Target: a strain normal to the plane of 0.8 % for LiLa2FeO6 (R-3), within 0.2 %. I vary the biaxial strain in the (0001) plane and calculate with r2SCAN, using VASP 6.6.1. Only -2.4, -1.2, +1.2 and +2.4 % can be computed, so I stay with those.

I begin with +2.4 % and get −1.4 %. I need to correct a value that is too low. Given that a crystal that is stretched in a plane usually gets thinner across it, the setting to try is −1.2 %. It yields 0.8 %. That meets the target of 0.8 %, and I end the search.